The task is to find, among 14 crystals that contain tin, a crystal whose minimum direct gap is 0.801 eV within 0.100 eV. Each candidate is computed in turn with LDA in GPAW. For each candidate, the formation energy from earlier calculations is listed here.

```
candidate           structure  formation energy (eV/atom)
Si2Ge3Sn                 Imm2                      0.0433
Si7SnC8                  P3m1                     −0.0556
BaSrTiSnO6               Pmmm                     −3.0382
Ba2TiSnO6              P4/mmm                     −3.0312
TiGeSn2O8                Cmm2                     −2.3437
NaSnN                  P6_3mc                     −0.2894
ZrSnPb2O6               Fm-3m                     −2.2500
Ge2SnTe2Se               P3m1                     −0.2014
TiSnPb2O6                I4/m                     −2.1602
Sr2ZrSnS2O4              I4/m                     −2.4837
HfSnPb2O6              P4/mmm                     −2.2436
Sn2Se3S                  P3m1                     −0.3764
Sr3Ti2SnO9              P-3m1                     −3.2144
SnPbO3       cubic perovskite                     −1.6775
```

Among crystals that contain tin, earlier results show that the minimum direct gap is mostly smaller where the formation energy is higher. This rule guides the search. We begin with Ba2TiSnO6 and obtain 2.982 eV. To bring the value down, Ge2SnTe2Se is calculated (formation energy −0.2014 eV/atom, higher): 0.307 eV. From a linear estimate, the target corresponds to a formation energy near −0.7240 eV/atom. The closest remaining crystal is Sn2Se3S, at −0.3764 eV/atom, and its result is 0.854 eV. That result matches the target of 0.801 eV, and the search stops after three runs.